We calculate the mean nearest-neighbour distance of 11 crystals of space group C2/m one after another, with PET-MAD-S 1.6+D3(BJ) in UPET 0.3.1, until one lands within 0.020 Å of 2.548 Å. Already known for each candidate is the mean atomic mass, listed here:

| candidate | mean atomic mass (u) |
|---|---|
| Sc3InN4 | 38.2 |
| Bi4Te3Se3 | 145.6 |
| ZnCd2Cl6 | 55.9 |
| Sb4Se3S3 | 82.0 |
| Hf3TiSe8 | 101.3 |
| Sr2NbInN4 | 54.9 |
| Y2ScAlN4 | 38.2 |
| Li2LaBiS4 | 61.3 |
| Y6AlGaN8 | 46.4 |
| MgZnCl4 | 38.6 |
| AlGaO3 | 28.9 |

In crystals of space group C2/m, a higher mean atomic mass usually comes with a larger mean nearest-neighbour distance, according to earlier results. The search relies on this. The first calculation treats Sc3InN4 and yields 2.239 Å. That is too low, so the next candidate has a higher mean atomic mass: Sb4Se3S3, at 82.0 u. It gives 2.734 Å. The last two results, joined by a straight line, call for a mean atomic mass near 65.5 u. Among the candidates left, Li2LaBiS4 at 61.3 u comes nearest and gives 2.683 Å. The value is too high. Next comes Y6AlGaN8, with a lower mean atomic mass of 46.4 u, and it gives 2.316 Å. From a straight line through the last two points, the target falls at a mean atomic mass of about 55.8 u. We take ZnCd2Cl6 (55.9 u), the nearest one left, and get 2.538 Å. The value falls within the tolerance, which makes this the crystal the search looks for.